Candidates: 12 crystals that contain arsenic. Target: a density of 4.904 g/cm³, within 0.060 g/cm³. Method GFN1-xTB, code tblite, one candidate per run. The following table gives the known mean atomic mass of every candidate.

```
candidate    structure  mean atomic mass (u)
In2AsP            P3m1                    84
Ga3As2P             Cm                    65
In6SbAs2P3        P31m                    88
Al5As4P           Imm2                    47
Ga6SbAs4P         P3m1                    73
In8SbAs2P5         R3m                    84
AlGaAsP3          P3m1                    44
Ga5AsP4            R3m                    55
In5AsP3N            Cm                    76
In2AsP           F-43m                    84
Al2GaInAsP3         Cm                    51
Al2Ga2As3N         R3m                    54
```

Among crystals that contain arsenic, a higher mean atomic mass mostly goes with a higher density, according to earlier results. The search uses this. For Ga3As2P, the first candidate, the density comes out as 4.604 g/cm³. This is too low, so the next candidate has a higher mean atomic mass: Ga6SbAs4P, with 73 u. It gives 4.911 g/cm³. This crystal meets the criterion, so no further candidates are checked.